# Picking a crystal with a given density of states near the Fermi level from crystals that contain niobium

Which of these 14 crystals that contain niobium reaches a density of states near the Fermi level of 1.29 states/eV per atom (within 0.04 states/eV per atom)? We check one candidate after another with rev-vdW-DF2 calculations in VASP 6.6.1. The structures used here come from an earlier relaxation with PBEsol. Known mean atomic mass of the candidates:

```
candidate           mean atomic mass (u)
TaNb7 (I4/mmm)                       104
NbW2Si6 (Fmmm)                        70
Sr2TiNbO6 (P4/mmm)                    41
TiNbSi4 (F222)                        42
Nb4AlGa3 (Pmmm)                       76
Hf2TiNbSi4 (Pm)                       76
NbNi4Sn (F-43m)                       74
Nb2VRe (P2/m)                        106
Nb7W (I4/mmm)                        104
NbWSi3Ge (Amm2)                       72
Nb7Mo (I4/mmm)                        93
Nb2N3 (P-3m1)                         46
NbCr4C5 (R-3m)                        36
TaNbRu2 (P2/m)                       119
```

For crystals that contain niobium, earlier results suggest that the mean atomic mass and the density of states near the Fermi level tend to rise together: a higher mean atomic mass mostly means a higher density of states near the Fermi level. That guides which candidate to try.

First up is NbNi4Sn, with a density of states near the Fermi level of 0.85 states/eV per atom.

Since that falls short, we go for a higher mean atomic mass. TaNb7, with a mean atomic mass of 104 u, gives 1.49 states/eV per atom.

From the last two results, a straight line suggests a mean atomic mass of about 95 u. Among the remaining crystals, Nb7Mo with 93 u is closest. It gives 1.28 states/eV per atom.

So this crystal matches within the tolerance, and the search stops here.